**Finding the pressure that gives Ba2FeMoO6 (Fm-3m) a chosen density**

Here the task is to find the pressure that brings the density of Ba2FeMoO6 (Fm-3m) to 6.387 g/cm³, with a tolerance of 0.010 g/cm³. The runs are done with MACE-MPA-0 in MACE. My calculations are limited to the following settings: 0, 1.5, 3, 4.5 and 6 GPa.

The first run, at 4.5 GPa, gives 6.495 g/cm³. I have a value that is too high. Because pressure raises the density, the next setting to try is 1.5 GPa, and it yields 6.355 g/cm³. With the target somewhere between the results at 1.5 GPa and 4.5 GPa, I choose 3 GPa next. There I get 6.428 g/cm³. Between 1.5 GPa and 3 GPa there is no further setting to try, and the target 6.387 g/cm³ lies between their results. Neither result is within the tolerance. I take 1.5 GPa as the closest, giving 6.355 g/cm³, and estimate by a straight line that 2.2 GPa would hit the target.